Runs with PET-OMAD-S in UPET 0.3.1 search for the share of Al replaced by Ga that brings the volume per atom of ScAl2 (cubic Laves) to 17.454 Å³, within 0.040 Å³. At 0, 25, 50, 75 and 100 % a run is possible, and at no other setting.

Run one: 100 %, giving 16.995 Å³. Already at an end of the range, the first run gave a value that is too low. That leaves settings on one side only. Next is 50 %, which gives 17.196 Å³. Going the same way, the search continues at 25 %. Result: 17.429 Å³. Close enough to 17.454 Å³. The search stops after three runs.